This section searches for the strain along [010] under uniaxial stress that brings the volume per atom of HfSiGe2O8 (Cmmm) to 9.770 Å³, within 0.010 Å³. All runs use MACE-MPA-0+D3(BJ) in MACE. Our runs are limited to the settings 0, +1.2, +2.4 and +3.6 %.

The search starts at +2.4 %, where the result is 9.961 Å³. So far the result is too high. We know that stretching a crystal usually gives it more volume. This points to 0 %, which yields 9.766 Å³. This lies within the tolerance of the target, so the search ends after two runs.